Question: at which strain along [010] under uniaxial stress does the volume per atom of ZnCd3Te2Se2 (Cmm2) reach 28.51 Å³, within 0.01 Å³? Answered with LDA calculations in VASP. Calculations can be done at -0.75, 0, +0.75 and +1.5 % only.

Starting at +1.5 %, the result is 28.70 Å³. The last result is too high, and stretching a crystal usually gives it more volume. The next run therefore uses +0.75 % and gives 28.64 Å³.

The last two points put the target near -0.88 % on a straight line. Run at -0.75 %, the nearest available, gives 28.52 Å³. This is within the tolerance, so the search ends.

The full set of runs follows, in order of execution.

| strain (%) | volume per atom (Å³) |
|---|---|
| 1.5 | 28.70 |
| 0.75 | 28.64 |
| -0.75 | 28.52 |